The target is a volume per atom of 13.864 Å³ for Ba3TiSn2O9 (P4/mmm), with a tolerance of 0.030 Å³. The setting varied is the biaxial strain in the (100) plane. Each run uses r2SCAN in VASP. Calculations are available only at -1.6, -0.8, 0, +0.8 and +1.6 %.

Run 1 is at 0 % and gives 13.696 Å³. A result that is too low calls for a change of setting. The change is chosen because stretching a crystal usually gives it more volume. +1.6 % is taken next. It yields 13.997 Å³.

A linear estimate gives about +0.89 %. The run is made at +0.8 %, as close as the settings allow. The result is 13.845 Å³. This value is close enough to the target. The search is complete.